Problem: which of 12 crystals of four elements has a minimum direct gap of 5.2 eV, within 0.2 eV? I calculate the minimum direct gap with PBEsol0 in VASP, one candidate at a time. The geometries come from a prior relaxation with PBE.

Known in advance is the mean atomic mass of each candidate, as follows.

| candidate | structure | mean atomic mass (u) |
|---|---|---|
| Mg2VInO6 | Cc | 31.04 |
| AlGaInAs3 | P3m1 | 72.72 |
| Mg2VAlO6 | Cc | 22.25 |
| Ba2SrSn3O9 | P-3m1 | 57.49 |
| HfTi2GeO8 | P2/m | 39.57 |
| Sn4PbTe4S | R3m | 122.45 |
| MgPbSeS | R3m | 85.63 |
| Ba2TiSnO6 | P4/mmm | 53.72 |
| Sr2HfSnO6 | I4/m | 56.84 |
| Sr2TiSnO6 | I4/m | 43.78 |
| Mg2HfSiO6 | R3 | 35.12 |
| KSbN2O8 | R-3 | 26.41 |

Earlier results for crystals of four elements show that those with a higher mean atomic mass mostly have a smaller minimum direct gap. I use this to choose the next candidate. I start with Mg2VInO6, whose minimum direct gap comes out as 4.3 eV. Too low. I move to a lower mean atomic mass and choose Mg2VAlO6 (22.25 u), which gives 5.3 eV. That is within tolerance: 5.3 eV for Mg2VAlO6. I made two runs to get here.